## Searching crystals of space group P-3m1 that contain nitrogen for a target density

Our task is to find, among 10 crystals of space group P-3m1 that contain nitrogen, a crystal with a density of 7.594 g/cm³, within 0.200 g/cm³. Each candidate gets its own PET-MAD-S 1.6 calculation in UPET.

Here is the mean atomic mass for all the candidates, known before we begin:

| candidate | mean atomic mass (u) |
|---|---|
| Ti3Mo3C2N4 | 42.6 |
| ZrNb2N3 | 53.2 |
| Zr4Mo2BN | 72.7 |
| Zr3Mo3C2N4 | 53.5 |
| TaMoN2 | 76.2 |
| Ti2NbN3 | 38.4 |
| HfRu2N3 | 70.4 |
| Nb2VN3 | 46.5 |
| Hf3Mo3C2N4 | 75.3 |
| Nb2N3 | 45.6 |

If we look at earlier results for crystals of space group P-3m1 that contain nitrogen, a higher mean atomic mass mostly comes with a higher density. We choose the next candidate with that in mind.

The first candidate is Nb2N3, which gives 7.253 g/cm³.

That lands too low. We choose ZrNb2N3, which has a higher mean atomic mass of 53.2 u, and get 7.822 g/cm³.

That lands too high. We choose Nb2VN3, which has a lower mean atomic mass of 46.5 u, and get 7.662 g/cm³.

That matches what we want, so this crystal is our answer.